### A search among crystals that contain oxygen for a target band gap

The aim is to identify which of 9 crystals that contain oxygen has a band gap of 4.15 eV, to within 0.10 eV. The band gap is calculated with PBE in VASP, one candidate at a time. Structural relaxation had been carried out beforehand with PBEsol, and the resulting structures were used without further change.

The mean atomic mass of each candidate is already known and is listed in the following table.

| candidate | mean atomic mass (u) |
|---|---|
| ZrHf2TiO8 (Amm2) | 52.0 |
| SiGeSn2O8 (Cmm2) | 38.8 |
| TiSiO4 (P2_1) | 23.3 |
| MgTiCdSnO6 (R3) | 39.9 |
| Li2AlGaO4 (C2/m) | 21.8 |
| TiSnPb2O6 (Fm-3m) | 67.7 |
| BaSc2Si2O8 (P-3) | 31.6 |
| Y2GaInO6 (P-6m2) | 45.8 |
| Mg2CdGe3O6 (Cm) | 39.6 |

The choice of candidates draws on earlier results for crystals that contain oxygen, which indicate that a higher mean atomic mass mostly goes together with a smaller band gap.

As the first candidate, MgTiCdSnO6 is calculated, yielding a band gap of 2.64 eV. To raise the result, a candidate with a lower mean atomic mass is selected, namely TiSiO4 (23.3 u). It yields 4.12 eV. The result matches the target of 4.15 eV within the tolerance, so this crystal is identified as the one sought.